Screening crystals that contain cadmium by shear modulus

Which of these 13 crystals that contain cadmium has a shear modulus of 72.17 GPa, give or take 0.70 GPa? We work through them one by one with PET-OMat-S runs in UPET.

For a start, here is the volume per atom of each candidate from earlier calculations.

```
candidate       structure  volume per atom (Å³)
Zn2CdHgSe4           P3m1                  26.9
Mg7Zn2CdSe4S6          P1                  24.2
CdSnPbCl6            P312                  29.6
MgCd3Co2O6           P31m                  14.6
ErYInCd             F-43m                  26.0
MgCdHg2Te3S          Aem2                  33.3
Cd4Te3S             P-43m                  33.6
Al4CdPt              R-3m                  19.3
ZnCdHgSe3            P3m1                  28.0
CdAl2O4            spinel                  10.9
Cd2Cu3AgSn2Se8         C2                  26.2
MgCdCo2O4              Pm                  13.4
Mn3CdTe4            P-43m                  33.2
```

For crystals that contain cadmium, past results show volume per atom and shear modulus mostly moving in opposite directions: a larger volume per atom, a lower shear modulus. That steers the search. Al4CdPt goes first and gives 26.08 GPa. Too low, so we chose CdAl2O4, with a smaller volume per atom of 10.9 Å³. It gives 72.38 GPa. That settles it: this is the crystal we were looking for.